Selection of crystals of three elements by volume per atom

The question considered here is which of 8 crystals of three elements has a volume per atom of 24.85 Å³, within 0.70 Å³. The volume per atom is calculated for one candidate at a time with PBEsol in VASP.

The mean atomic mass is already known for each candidate and is listed below:

| candidate | structure | mean atomic mass (u) |
|---|---|---|
| MgHg2S3 | Imm2 | 86.94 |
| Ta4WC5 | C2/m | 96.77 |
| NaLaSi4 | Pmmm | 45.71 |
| Cd6TeSe5 | P3m1 | 99.74 |
| Nb4CN3 | Fmm2 | 53.21 |
| ZnCdTe2 | P4/mmm | 108.25 |
| K4TiSe4 | P-43m | 57.79 |
| Mg3Al2N4 | C2/c | 20.32 |

The choice follows a trend seen in earlier results for crystals of three elements, in which a higher mean atomic mass mostly goes with a larger volume per atom.

The search begins with Ta4WC5. Its volume per atom is calculated to be 10.82 Å³. The value lies below the target. The search therefore turns to ZnCdTe2, whose mean atomic mass of 108.25 u is higher, and obtains 25.09 Å³. This value agrees with the target of 24.85 Å³ within the tolerance, so this crystal is the one sought.